We look for the strain along [001] under uniaxial stress at which ZrNb5CN5 (P4mm) has a mean nearest-neighbour distance of 2.1523 Å, within 0.0020 Å, using PBEsol in VASP. Runs are possible only at the following settings: -1.6, -0.8, 0, +0.8 and +1.6 %.

We start at 0 % and obtain 2.1712 Å. So far the result is too high, and stretching a crystal usually moves its atoms apart. That points to -0.8 % as the next setting. It gives 2.1617 Å. A linear estimate from the last two runs puts the target near -1.59 %. We run at -1.6 %, the closest setting available, and get 2.1513 Å. This is within the tolerance, so the search ends here.